At which biaxial strain in the (001) plane does the volume per atom of CoSi2 (fluorite) reach 12.64 Å³, within 0.02 Å³? Calculations with PBEsol in GPAW 26.7.0 answer this. Calculations can be done at -0.8, 0, +0.8 and +1.6 % and at no other setting.

A first calculation at 0 % yields 12.59 Å³. It is known that stretching a crystal usually gives it more volume. With the current value too low, the search continues at +1.6 %, which yields 12.76 Å³. A linear estimate from the last two runs puts the target at about +0.47 %. The nearest available setting, +0.8 %, gives 12.68 Å³. Both 0 % and +0.8 % miss 12.64 Å³, although the target lies between their results and no setting exists between them. The best available choice is +0.8 %, which gives 12.68 Å³. A linear estimate puts the crossing near +0.44 %.